## Selecting a crystal by density from crystals that contain lithium

Among 11 crystals that contain lithium, which one reaches a density of 8.709 g/cm³ within 0.200 g/cm³? PET-MAD-S 1.6 calculations in UPET 0.3.1 test one candidate at a time.

The mean atomic mass of each candidate is already known:

```
candidate          mean atomic mass (u)
LiBC5 (Amm2)                         11
LiWO3 (R-3c)                         48
LiAlS2 (P3m1)                        25
Li2GeSe2S (Cc)                       46
Na2LiSc3S6 (P2/m)                    32
LiCuBrF (R3m)                        42
Li2Co3SbO8 (R-3m)                    31
LiTaNbAgO6 (R3)                      48
CsLiMoO4 (F-43m)                     43
LiPb2BiO6 (R3)                       73
Li2Co3BiO8 (R-3m)                    38
```

The search is guided by a trend seen in earlier results for crystals that contain lithium: where the mean atomic mass is higher, the density is mostly higher as well.

Starting with LiTaNbAgO6, the result is 6.988 g/cm³. To raise the result, a crystal with a higher mean atomic mass is taken: LiPb2BiO6 (73 u). Its result is 8.636 g/cm³. This is the crystal that was looked for, and the search stops here.